# Which of the crystals that contain indium had the wanted mean nearest-neighbour distance

We looked among 11 crystals that contain indium for one whose mean nearest-neighbour distance came to 2.366 Å, within 0.020 Å, calculating one candidate after another with PET-OMat-S in UPET. The table gives the mean atomic mass of each candidate, known in advance.

\begin{tabular}{lr}
\hline
candidate & mean atomic mass (u) \\
\hline
Rb2InAgF6 (Fm-3m) & 50.76 \\
Al2In3P4N (R3m) & 53.63 \\
Al4InP5 (R3m) & 37.76 \\
In7As3P4 (R3m) & 82.31 \\
TiIn3C3 (P6\_3/mmc) & 61.19 \\
In6Ni2CuAg3Au3 (R3) & 118.96 \\
ScInS3 (Cm) & 51.19 \\
InAlN2 (Cmmm) & 42.45 \\
InGeBiTe4 (I-4m2) & 129.55 \\
AlIn2Sb2As (P3m1) & 95.84 \\
Ga3In2As4P (R3m) & 76.95 \\
\hline
\end{tabular}

This rule held for crystals that contain indium in earlier results: those with a higher mean atomic mass mostly had a larger mean nearest-neighbour distance. It shaped the order of the search.

The first candidate was AlIn2Sb2As, with a mean nearest-neighbour distance of 2.673 Å.

That was too high, so the next candidate had a lower mean atomic mass: Al2In3P4N, with 53.63 u. It gave 2.365 Å.

This was the crystal in question, since its value lay within the tolerance of the target.